Calculations with LDA in SIESTA serve to find the biaxial strain in the (001) plane that brings the volume per atom of Ag (fcc) to 16.175 Å³, to within 0.009 Å³. Calculations are available only at -1.5, -0.75, 0, +0.75 and +1.5 %, so the answer must be chosen from these settings.

Starting at -1.5 % gives 16.103 Å³. The value so far is too low. Since stretching a crystal usually gives it more volume, the next run uses 0 %, which gives 16.202 Å³. The last two points, joined by a straight line, meet the target at roughly -0.41 %. The closest available setting is -0.75 %, with a result of 16.155 Å³. The target of 16.175 Å³ falls between the results for the neighbouring settings -0.75 % and 0 %, yet both miss it by more than the tolerance. The nearest result is 16.155 Å³ for -0.75 %. Linear interpolation places the target at about -0.43 %.